The task is to determine the strain along [001] under uniaxial stress that brings the uniaxial stress of In2SiGeO7 (Cm) to 2.25 GPa ± 0.20 GPa, by calculations with PBEsol in VASP. No setting other than -1.6, -0.8, +0.8 and +1.6 % is available for a run.

The search begins at -1.6 %, which gives -2.08 GPa. The current result is too low, and more stretching needs more tensile stress. This points to -0.8 % as the next setting. The run there gives -1.05 GPa. By a linear estimate from the two most recent runs, the target lies at about +1.76 %. At +1.6 %, the nearest available setting, the result is 2.15 GPa. The search ends here, after three runs. The result is within the tolerance.